### CdHg3Se4 (P-43m): reaching a target volume per atom by varying the biaxial strain in the (001) plane

The question here is at which biaxial strain in the (001) plane the volume per atom of CdHg3Se4 (P-43m) reaches 28.76 Å³, within 0.01 Å³. Calculations with PBEsol in VASP answer it. One thing to be aware of is that the setting cannot be varied freely. Runs are possible at -1.5, -1, -0.5 and 0 % and at no other values.

A first run at 0 % gives 28.83 Å³.

The current result is too high, and stretching a crystal usually gives it more volume. Putting those two together, the next setting to try was -0.5 %. It gave 28.76 Å³. That is close enough to 28.76 Å³, so no further runs were needed.